Using SevenNet-l3i5 in SevenNet 0.13.0, we calculate the mean nearest-neighbour distance of 12 crystals of space group Pmm2 one by one until a value of 2.680 Å, within 0.030 Å, is found. Each candidate's mean atomic mass is available beforehand and is shown below.

\begin{tabular}{lr}
\hline
candidate & mean atomic mass (u) \\
\hline
CoPtW2 & 155.42 \\
TiNbAl4Ni2 & 45.76 \\
NaLiMn2S4 & 33.51 \\
Ta3SbO10 & 58.90 \\
SrTi2PbO6 & 48.65 \\
Rb2TaNbO6 & 54.08 \\
Ga2Sb2P3Cl3 & 58.22 \\
ZrTiW2Si4 & 77.39 \\
ScAlN2 & 24.99 \\
BC2O & 12.71 \\
Sr2LaTaO6 & 59.11 \\
Ge7Sn & 78.39 \\
\hline
\end{tabular}

Earlier results for crystals of space group Pmm2 show that those with a higher mean atomic mass mostly have a larger mean nearest-neighbour distance. This tendency guides the choice among the candidates. Starting with Ta3SbO10, we obtain a mean nearest-neighbour distance of 1.948 Å. Since the result is too low, the next candidate should have a higher mean atomic mass. We choose CoPtW2, with 155.42 u, and obtain 2.694 Å. With this result, the crystal sought has been found, after two runs in total.